The biaxial strain in the (001) plane is sought at which the density of ZrRu (CsCl type) reaches 9.48 g/cm³, within 0.04 g/cm³. This is answered by calculations with PBEsol in VASP 6.6.1. Calculations can be carried out at -3, -1.5, 0, +1.5 and +3 %, and at no other settings.

At -3 %, a first value of 9.81 g/cm³ is obtained. The present value is too high. The side to search is set by a known relation: stretching a crystal usually lowers its density. Accordingly -1.5 % is used. It yields 9.63 g/cm³. A straight line through the last two runs reaches the target at about -0.2 %. The nearest available setting is 0 %. It gives 9.46 g/cm³. The target of 9.48 g/cm³ is therefore reached within the tolerance. The search stops here.